# How to screen crystals that contain gallium for a target band gap

In this example, the question is which of 14 crystals that contain gallium has a band gap of 2.8 eV, within 0.2 eV. We calculate the band gap for one candidate at a time, using HSE06 in VASP 6.6.1.

The table below collects the mean nearest-neighbour distance for all candidates, known from earlier calculations.

```
candidate      structure  mean nearest-neighbour distance (Å)
GaB3N4             P-43m                               1.6442
Ga4SeC2S             I-4                               2.1050
KGaO2               R-3m                               2.1947
Al4GaAs3P2         I-4m2                               2.4137
Sc2AlGa4InAs8         Pm                               2.4916
AlGa3Te2Se2S2         P1                               2.3841
Al2GaAs3            Imm2                               2.4570
Ga2Cu2Te3S            Pc                               2.4585
Al2Ga4Sb3P3         P3m1                               2.4585
Zn2GaAgSe4         I-42m                               2.4602
GaP            rock salt                               2.5553
Ga2TeSe             Ima2                               2.6837
Ga4SbAs3           P-43m                               2.4955
AlGa2Ag3S6          P31c                               2.4199
```

Among crystals that contain gallium, those with a larger mean nearest-neighbour distance have mostly shown a smaller band gap in earlier results. That rule guides the choice here.

1. The first candidate is Zn2GaAgSe4, and its band gap comes out as 1.8 eV.
2. Because the result is too low, we choose AlGa3Te2Se2S2, whose mean nearest-neighbour distance of 2.3841 Å is smaller. Its result is 2.8 eV.

That value is close enough to the target of 2.8 eV, and this crystal is the one the search was after. It took two runs.